# The degree of spin polarisation near the Fermi level of crystals that contain cobalt and the choice of a candidate

This search covers 9 crystals that contain cobalt. The target is a degree of spin polarisation near the Fermi level of 98.6 %, within 3.0 %, calculated with r2SCAN in VASP for one candidate at a time. The mean atomic mass is already known for each candidate and is listed below.

| candidate | structure | mean atomic mass (u) |
|---|---|---|
| CoPtH6 | R-3 | 32.5 |
| CoAu3Sn4 | P2/m | 140.6 |
| CoPtMo2 | P3m1 | 111.5 |
| Fe3Co2Ni | P-3m1 | 57.3 |
| ScCo5 | P6/mmm | 56.6 |
| CrAl2FeCo4 | R-3m | 49.7 |
| Co2As | P4/nmm | 64.3 |
| ZrCo3 | Cu3Au type | 67.0 |
| Al3Co2Ir | P4/mmm | 65.2 |

The choice is guided by earlier results for crystals that contain cobalt: in these, a higher mean atomic mass mostly accompanies a lower degree of spin polarisation near the Fermi level.

First, CoAu3Sn4 is calculated, giving 13.4 %.

Since the result is too low, ScCo5 is chosen next for its lower mean atomic mass of 56.6 u. The result is 70.5 %.

As the value is below the target, CoPtH6 is tried next, having a lower mean atomic mass (32.5 u). It yields 99.9 %.

This crystal fulfils the requirement. No further candidates are examined.